# Which of the crystals of space group Amm2 has the wanted formation energy

The target is a formation energy of -0.587 eV/atom, within 0.090 eV/atom. There are 11 crystals of space group Amm2 to choose from. Candidates are calculated one by one, using r2SCAN in VASP.

For each candidate, the volume per atom has already been calculated. The values are collected below.

| candidate | volume per atom (Å³) |
|---|---|
| ZrHfPb2O6 | 14.434 |
| InCuSn2O6 | 13.412 |
| Ti3NbSi8 | 14.360 |
| Zr2TiTaN2 | 14.476 |
| BaCaHf2O6 | 13.899 |
| TaNbMo2P4 | 15.143 |
| PbZrO3 | 14.623 |
| AgAu2Sn | 19.089 |
| Y2Re4SiGeC2 | 15.808 |
| Hf2Ta3N5 | 11.191 |
| Cd3HgTeSeS2 | 28.789 |

The choice is guided by earlier results. In crystals of space group Amm2, the volume per atom and the formation energy mostly rise together. A larger volume per atom points to a higher formation energy.

The first calculation is for PbZrO3. It gives a formation energy of -2.759 eV/atom.

The value falls short. So the search moves to a larger volume per atom. Next is Cd3HgTeSeS2, with 28.789 Å³. It yields -0.558 eV/atom.

The search ends here. This crystal is the one sought.